## Reaching a target volume per atom in V6PdPt (Pm-3) by adjusting the biaxial strain in the (001) plane

The question here is at which biaxial strain in the (001) plane the volume per atom of V6PdPt (Pm-3) reaches 13.68 Å³, within 0.03 Å³. We answer it with PBEsol calculations in VASP 6.6.1. The available settings are limited to -1.5, -0.75, 0, +0.75 and +1.5 %.

Starting at 0 %, the result is 13.41 Å³.
Our current value is too low, and stretching a crystal usually gives it more volume. The search therefore moves to +0.75 %, which gives 13.55 Å³.
The last two runs, joined by a straight line, put the target at roughly +1.45 %. At +1.5 %, the closest setting to that, the result is 13.68 Å³.
This lies within the tolerance around the target of 13.68 Å³, and the search stops after three runs.